### Crystals of space group P-31m that contain nitrogen with a given formation energy

The search seeks, among 8 crystals of space group P-31m that contain nitrogen, one with a formation energy of -1.1144 eV/atom to within 0.0200 eV/atom, calculating each candidate in turn with PBEsol in GPAW 26.7.0.

The mean atomic mass of each candidate is already known:

| candidate | mean atomic mass (u) |
|---|---|
| Ta2N | 125 |
| Mn2FeC6N6 | 21 |
| Zr6C5N | 52 |
| Zr4Al2CN | 56 |
| Nb6C5N | 53 |
| V6PN2 | 41 |
| V2N | 39 |
| Nb2N | 67 |

In earlier results for crystals of space group P-31m that contain nitrogen, those with a higher mean atomic mass mostly showed a lower formation energy. Candidates are chosen with this in mind.

1. The first calculation, of Nb6C5N, yields -0.6958 eV/atom.
2. The value is too high. Nb2N is calculated next, because its mean atomic mass of 67 u is higher. The result is -1.1006 eV/atom.

It is thus the crystal sought, found after two runs.